Task: find the biaxial strain in the (001) plane at which the density of NiCu2Ag3Sn2 (Pmm2) reaches 9.562 g/cm³, within 0.005 g/cm³. Calculations with r2SCAN in GPAW 26.7.0 answer this. Runs are possible only at -2.25, -1.5, -0.75 and 0 %.

Starting at 0 % yields 9.520 g/cm³.

Because stretching a crystal usually lowers its density, a value that is too low calls for a move toward -1.5 %. There the result is 9.594 g/cm³.

Drawing a straight line through the last two results puts the target at about -0.85 %. The run at -0.75 %, the nearest setting, gives 9.563 g/cm³.

With 9.563 g/cm³, the run at -0.75 % meets the target. This took three runs in all.